To find which of 8 crystals that contain lead has a formation energy of -1.6230 eV/atom within 0.0600 eV/atom, I calculated the candidates one by one using VASP at the PBE level.

The table below lists the mean nearest-neighbour distance of each candidate, taken from earlier calculations.

<table>
<tr><th>candidate</th><th>structure</th><th>mean nearest-neighbour distance (Å)</th></tr>
<tr><td>HfPbO3</td><td>I4/mcm</td><td>2.2076</td></tr>
<tr><td>BaSn3Pb2O9</td><td>P4/mmm</td><td>2.2398</td></tr>
<tr><td>BaPbBr2F2</td><td>R-3m</td><td>2.9013</td></tr>
<tr><td>PbBi</td><td>WC type</td><td>3.4905</td></tr>
<tr><td>LaTaPb2O6</td><td>P4/mmm</td><td>2.2625</td></tr>
<tr><td>BaCaTi4Pb2O12</td><td>Amm2</td><td>1.9907</td></tr>
<tr><td>VGaPb2O6</td><td>P4/mmm</td><td>2.0711</td></tr>
<tr><td>Mg3PbS4</td><td>R3m</td><td>2.5143</td></tr>
</table>

In earlier results for crystals that contain lead, those with a larger mean nearest-neighbour distance mostly had a higher formation energy. I relied on this when choosing the next candidate. I began with PbBi, which gave 0.0462 eV/atom. As the result was above the target, the next candidate needed a smaller mean nearest-neighbour distance. Mg3PbS4, with 2.5143 Å, gave -1.1229 eV/atom. A straight line through the last two results put the target at a mean nearest-neighbour distance of about 2.0967 Å. Of the remaining candidates, VGaPb2O6 came nearest (2.0711 Å) and gave -1.6493 eV/atom. With this result inside the tolerance, this crystal is the one sought, found after three runs.